Which of 11 crystals of four elements has a band gap of 1.49 eV, within 0.10 eV? To find out, the band gap is calculated for one candidate at a time with r2SCAN+D3(BJ)-ATM in the unnamed plane-wave code.

Earlier calculations give the formation energy of each candidate, and these values are listed in the table below.

| candidate | structure | formation energy (eV/atom) |
|---|---|---|
| HC4BrN | P-1 | 0.121 |
| KLiTa2O6 | R3 | -2.901 |
| ZnHg2TeS2 | Imm2 | -0.415 |
| SrCaZn4P4 | C2/m | -0.845 |
| KLiNb2O6 | R3 | -2.752 |
| HfNb2SnS8 | P3m1 | -1.209 |
| CdSnAsP | R3m | -0.132 |
| Y2TaNbO8 | P1 | -3.452 |
| AlGaAg2O4 | R-3m | -1.813 |
| Sc2SiGeO7 | Cm | -3.131 |
| Ti2SiGeO8 | I-4m2 | -2.756 |

Earlier results for crystals of four elements show that those with a higher formation energy mostly have a smaller band gap. This trend guides the choice of which candidate to try next. The search begins with ZnHg2TeS2, which yields 0.21 eV. Because the last value is too low, the next candidate should have a lower formation energy. HfNb2SnS8, at -1.209 eV/atom, is chosen and yields 0.00 eV. HfNb2SnS8 brings the value further from the target, contrary to the guide. The formation energy is therefore not all that counts, and the search continues. Since the value lies below the target, we turn to a crystal with a lower formation energy, namely KLiNb2O6 with -2.752 eV/atom, and obtain 3.34 eV. If the last two results are joined by a straight line, the target falls at a formation energy of about -1.897 eV/atom. The nearest candidate still available is AlGaAg2O4, at -1.813 eV/atom, with a result of 1.47 eV. Because this result meets the target of 1.49 eV within the tolerance, this crystal is the one the search was after.